## Tuning the Fermi velocity of ZnNi2Ge (Heusler) by pressure

The target is a Fermi velocity of 6.492 ×10⁵ m/s for ZnNi2Ge (Heusler), with a tolerance of 0.020 ×10⁵ m/s. The setting varied is the pressure. Each run uses PBEsol in the unnamed code. Runs were possible only at the settings 0, 1.5, 3 and 6 GPa.

At 0 GPa, the calculation yields 6.407 ×10⁵ m/s. Since the first setting lies at one end of the range, a result that is too low leaves only one side open. The search moves to 3 GPa. This run gives 6.578 ×10⁵ m/s. By a linear estimate, the target lies at roughly 1.5 GPa. The run is made at 1.5 GPa, the nearest available setting. It returns 6.498 ×10⁵ m/s. This is close enough to the target value of 6.492 ×10⁵ m/s. The search therefore ends.

The runs described above are summarised here in the order in which they were performed.

```
pressure (GPa)  mean Fermi velocity (×10⁵ m/s)
0                                        6.407
3                                        6.578
1.5                                      6.498
```